Search over 11 crystals that contain sulfur for a band gap of 0.755 eV, to within 0.080 eV. Calculations: PBE in ABINIT 10.8.3, one crystal at a time.

The mean atomic mass of each candidate is already known:

```
candidate         mean atomic mass (u)
Cd2SeS (R-3m)                       84
ZnS (R3m)                           49
Hg2SeS (P-4m2)                     128
Hf2S3O (P2_1)                       78
NbCu3S4 (P-43m)                     51
GeS (rock salt)                     52
ZrHf2S6 (P-3m1)                     71
SnS2 (Fd-3m)                        61
Zn4BeS5 (I-4m2)                     43
Li2ScSbS4 (C2/m)                    39
CdZnS2 (R3m)                        60
```

Past results for crystals that contain sulfur: where the mean atomic mass is higher, the band gap is mostly smaller. Choosing candidates on that basis.

Run 1: ZrHf2S6, with a band gap of 0.000 eV. Since the last result is too low, tried NbCu3S4 (a lower mean atomic mass, 51 u) and got 1.639 eV. From a linear estimate the target should lie at a mean atomic mass of about 62 u. The nearest candidate still untried is SnS2, at 61 u, which gives 1.154 eV. Stopping the search here. Judging by the results and the rule behind the search, the wanted mean atomic mass should lie between 61 u and 71 u, and there is no untried candidate in that range. Closest so far is SnS2 at 1.154 eV, against a target of 0.755 eV.